**Searching crystals with the half-Heusler structure for a target density**

We want to find, among 12 crystals with the half-Heusler structure, one with a density of 2.132 g/cm³ give or take 0.100 g/cm³. Each candidate is calculated in turn using SevenNet 0.13.0 with SevenNet-0. To guide the choice, here is the known mean atomic mass of each candidate.

| candidate | mean atomic mass (u) |
|---|---|
| AlCoNi | 48.2 |
| MnRhSb | 93.2 |
| NaCuO | 34.2 |
| MgCuBi | 98.9 |
| NaLiO | 15.3 |
| AlCuAg | 66.1 |
| MnCoSb | 78.5 |
| CoNiSi | 48.6 |
| ZrNF | 41.4 |
| TiNiSn | 75.1 |
| MnNiAs | 62.9 |
| InAuPd | 139.4 |

Among crystals with the half-Heusler structure, a higher mean atomic mass has mostly gone with a higher density in earlier results, and the search uses this to choose candidates.

1. Our first calculation is for ZrNF, with a result of 5.772 g/cm³.
2. The result is above the target. Next is NaLiO, whose mean atomic mass is lower at 15.3 u, and it comes out at 2.188 g/cm³.

That matches 2.132 g/cm³ within the tolerance, so this crystal is the one, found after two runs.